Biaxial strain in the (0001) plane required for a given band gap in LaCuO2 (R-3m)

Calculations with r2SCAN+D3(BJ)-ATM+SOC in the unnamed plane-wave code locate the biaxial strain in the (0001) plane that brings the band gap of LaCuO2 (R-3m) to 2.87 eV, within 0.02 eV. The computed data cover only the settings -2.4, -1.2, 0, +1.2 and +2.4 %.

The search starts at +1.2 %, with 2.56 eV. The result falls short of the target, and a single run fixes no direction, so a trial at -1.2 % is made, giving 2.79 eV. A straight line through the last two runs reaches the target at about -2.0 %, and the nearest available setting, -2.4 %, gives 2.86 eV. The result matches the target of 2.87 eV within the tolerance, so the search ends after three runs.